Screening net spin moments per atom of films with (010) faces that contain phosphorus

Which of 8 films with (010) faces that contain phosphorus has a net spin moment per atom of 0.484 μB, within 0.040 μB? Candidates are calculated one at a time with PBEsol in VASP. Previous calculations give these densities of states near the Fermi level for the candidates.

```
candidate       crystal structure                    film  DOS within 0.2 eV of the Fermi level (states/eV per atom)
Fe2Sb3P(010)                    –  13 Å, P at the surface                                                      0.591
NbMnP(010)                   Pnma                   5.4 Å                                                      0.981
MnFeP2(010)                Pmn2_1                  10.4 Å                                                      0.819
ScMnNi2P2(010)             Pmc2_1                  20.6 Å                                                      0.650
MnCoP(010)                   Pnma                   3.4 Å                                                      0.855
Mn2AsP(010)                Pmc2_1                   5.9 Å                                                      0.834
Fe3B10P2(010)                   –   8 Å, P at the surface                                                      0.386
Mn2CoNiP2(010)             P2_1/m                   3.4 Å                                                      0.713
```

Guiding the choice: in earlier results for films with (010) faces that contain phosphorus, those with a higher density of states near the Fermi level mostly had a larger net spin moment per atom.

1. A first calculation on Mn2AsP(010) returns 1.023 μB.
2. The result lies above the target, so the search moves to a lower density of states near the Fermi level. Fe2Sb3P(010), at 0.591 states/eV per atom, gives 0.186 μB.
3. The two most recent results, joined by a straight line, point to a density of states near the Fermi level of roughly 0.678 states/eV per atom. ScMnNi2P2(010), with 0.650 states/eV per atom, is the nearest remaining candidate, and its calculation gave 0.517 μB.

Found it. This crystal meets the tolerance after three runs.